**Finding the pressure that gives AlBN2 (P3m1) a chosen effective hole mass**

We want to know the pressure at which AlBN2 (P3m1) has an effective hole mass of 0.959 mₑ, to within 0.006 mₑ. The runs below were done with r2SCAN in GPAW 26.7.0. All crystal structures were first relaxed with PBE, and the calculations were then done on those structures. Results can be looked up for the settings 0, 5, 10 and 20 GPa, but not for any intermediate setting.

We start at 0 GPa, which gives 0.835 mₑ.
The first run was made at an extreme setting, and the result was below the target. Only one side of the range is left to try. With 10 GPa the value is 0.900 mₑ.
A straight line through the last two runs reaches the target at about 19.1 GPa. The nearest setting available is 20 GPa, which gives 0.960 mₑ.
That is close enough to the target of 0.959 mₑ, and the search ends after three runs.